**Dependence of the maximum zone-centre phonon frequency without LO shift of Ba2ZrSnO6 (P4/mmm) on biaxial strain in the (001) plane**

The question is at which biaxial strain in the (001) plane the maximum zone-centre phonon frequency without LO shift of Ba2ZrSnO6 (P4/mmm) reaches 719.8 cm⁻¹, within 1.0 cm⁻¹. Calculations with PBEsol in VASP 6.6.1 answer it. Calculations are available only at -0.5, 0, +0.5 and +1 %, so the answer must be chosen from these settings.

Starting at +0.5 % gives 712.9 cm⁻¹. The result lies below the target, but one run cannot tell which way the setting should move. A run at −0.5 % gives 698.5 cm⁻¹. The last two points, joined by a straight line, meet the target at roughly +0.98 %. The closest available setting is +1 %, with a result of 719.4 cm⁻¹. The target of 719.8 cm⁻¹ is thereby reached within the tolerance, after three runs in total.